The in-plane stress of VCr2AlO6 (R3) as a function of biaxial strain in the (0001) plane

The aim is the biaxial strain in the (0001) plane that brings the in-plane stress of VCr2AlO6 (R3) to -4.81 GPa within 0.60 GPa. The calculations use SevenNet-0+D3(BJ) in SevenNet. Calculations are available only at -2, -1, +1 and +2 %.

At +1 %, the first calculation yields 2.75 GPa. It is known that more stretching needs more tensile stress. As the result was too high, the search moved to -2 % and obtained -5.98 GPa. With the target bracketed by -2 % and +1 %, the next calculation is at -1 %, yielding -2.91 GPa. Neither -2 % nor -1 % reaches -4.81 GPa within the tolerance, although the two neighbouring settings bracket it. A linear fit through both results gives about -1.6 %. The best available setting is -2 %, with -5.98 GPa.